Choosing the biaxial strain in the (001) plane that gives AlGaInP3 (Imm2) a wanted mean nearest-neighbour distance

This search concerns AlGaInP3 (Imm2) and its mean nearest-neighbour distance. The target is 2.4324 Å, with a tolerance of 0.0020 Å. The setting to vary is the biaxial strain in the (001) plane, and the runs use MACE-MPA-0 in MACE. Runs can be carried out at -1.5, 0, +1.5 and +3 % and at no other settings.

The first run is at 0 %. It gives 2.4256 Å.

At this point the value is too low. The relevant fact is that stretching a crystal usually moves its atoms apart. This points to +3 % as the next setting. The run gives 2.4476 Å.

A straight line through the two latest runs suggests about +0.9 %. The run is made at +1.5 %, the closest available setting. It gives 2.4364 Å.

Settings 0 % and +1.5 % sit next to each other in the range. Their results bracket the target of 2.4324 Å. Yet both are outside the tolerance. We report +1.5 % as the closest, with 2.4364 Å. A linear estimate between them gives about +0.9 %.

The following table collects every run described so far. The rows follow the order of the calculations.

| strain (%) | mean nearest-neighbour distance (Å) |
|---|---|
| 0 | 2.4256 |
| 3 | 2.4476 |
| 1.5 | 2.4364 |